How to find the biaxial strain in the (001) plane that gives Ba2TaFeO6 (P4/mmm) a wanted mean nearest-neighbour distance

Using PET-OMat-S in UPET, we calculate the mean nearest-neighbour distance of Ba2TaFeO6 (P4/mmm) at several settings of the biaxial strain in the (001) plane, looking for the one that gives 2.194 Å within 0.002 Å. Runs are available at -1.5, 0, +1.5 and +3 % and at no other settings.

We start at 0 % and get 2.169 Å.

The result is too low, and stretching a crystal usually moves its atoms apart. Following that, we choose +1.5 % for the next run and obtain 2.182 Å.

Drawing a straight line through the last two results, we expect the target near +2.9 %. We run at +3 %, the closest setting we can use, and get 2.195 Å.

This is within the tolerance of the target, so the search ends here after three runs.